### Memo: transverse speed of sound requirement and candidate selection among crystals of space group Pm

Question: which of 11 crystals of space group Pm has a transverse speed of sound of 1.982 km/s, within 0.080 km/s? The transverse speed of sound is calculated for one candidate at a time with PET-MAD-S 1.6+D3(BJ) in UPET 0.3.1. From earlier calculations, the volume per atom of each candidate is:

```
candidate,volume per atom (Å³)
Al10SbAsP8,21.2
Mg7CdTe2Se2S4,25.9
In3SbAsP,29.0
Ba7SrZn4S12,25.9
Ga4AsP3,20.5
In4Se3S,25.9
Al4AsP3,20.8
Bi2Sb2Te3Se3,30.7
Y2AlGa3In2N8,13.8
YAlGa3In3N8,13.4
In4AsP3,26.0
```

Within crystals of space group Pm, the volume per atom and the transverse speed of sound have tended to move in opposite directions: those with a larger volume per atom mostly have a lower transverse speed of sound. This informs the choice.

The first candidate is Al4AsP3, and its transverse speed of sound comes out as 4.110 km/s.

That is too high, so a crystal with a larger volume per atom is next: In3SbAsP, with a volume per atom of 29.0 Å³. It gives 2.123 km/s.

Drawing a straight line through the last two points places the target near a volume per atom of 29.6 Å³. Bi2Sb2Te3Se3 (30.7 Å³) is nearest among those left and gives 1.561 km/s.

After three runs, the search ends without a candidate. The guiding rule and the data collected place the required volume per atom between 29.0 Å³ and 30.7 Å³, and no remaining untried candidate lies there. Closest result: In3SbAsP, with 2.123 km/s.